Question: which of 11 crystals of space group R3c has a band gap of 4.43 eV, within 0.20 eV? The band gap is calculated with PBEsol in SIESTA, one candidate at a time. The crystal structures were relaxed beforehand with PBE.

Each candidate is listed with its mean atomic mass, which is already known.

| candidate | mean atomic mass (u) |
|---|---|
| AlGaSe3 | 66.72 |
| GaBiO3 | 65.34 |
| YGaO3 | 41.33 |
| MgSiO3 | 20.08 |
| ScBiO3 | 60.39 |
| ScAlO3 | 23.99 |
| LuYO3 | 62.37 |
| HfZnO3 | 58.37 |
| MgZrO3 | 32.71 |
| YScO3 | 36.37 |
| RuBiO3 | 71.61 |

Earlier results for crystals of space group R3c show that those with a higher mean atomic mass mostly have a smaller band gap. This guides the choice of candidates.

Starting with AlGaSe3 gives 0.00 eV.

The value is below the target. The next candidate, MgSiO3, has a lower mean atomic mass (20.08 u) and gives 4.94 eV.

From the last two results, a linear estimate places the target at a mean atomic mass of about 24.90 u. The candidate nearest to this is ScAlO3, with a mean atomic mass of 23.99 u. It gives 4.64 eV.

The straight line through the two latest results reaches the target near a mean atomic mass of 26.73 u. The nearest candidate left is MgZrO3, at 32.71 u, which gives 4.61 eV.

This crystal satisfies the tolerance for the target value 4.43 eV, which ends the search after four runs.